At what biaxial strain in the (100) plane does the volume per atom of Cu2ZnSnSe4 (I-4) reach 24.039 Å³, within 0.020 Å³? Calculations with SevenNet-0 in SevenNet answer this. Only 0, +1, +2 and +3 % are open to calculation.

A first calculation at 0 % gives 23.917 Å³.

So far the result is too low. We know that stretching a crystal usually gives it more volume. That points to +1 %, which gives 24.051 Å³.

This is within the tolerance. The search ends.